Aim of this experiment: find the biaxial strain in the (0001) plane that brings the minimum direct gap of Zn2SiSnO6 (R3) to 4.351 eV (tolerance 0.030 eV). Method: HSE06@PBE, as implemented in GPAW. All structures come from a preceding relaxation carried out with PBEsol. For this question, only the settings -1.2, 0, +1.2 and +2.4 % are open to us in the runs.

We start at +1.2 % and obtain 4.145 eV. This is too low, and one point alone does not tell us which way to move. The second run, at 0 %, gives 4.336 eV. Since this value is within the tolerance, we stop here, after two runs.